The task: find the biaxial strain in the (001) plane at which the mean nearest-neighbour distance of Al4Sb3P (Pmm2) comes to 2.5176 Å, within 0.0010 Å. The runs use PBEsol in VASP 6.6.1. The choice of settings is fixed. Calculations can be done at -1, 0, +1 and +2 %, and at no other values.

First try: 0 %. This gives 2.5262 Å.

Here the result is too high. It is known that stretching a crystal usually moves its atoms apart. Following this, we try −1 %. It yields 2.5179 Å. This is within the tolerance. The search ends.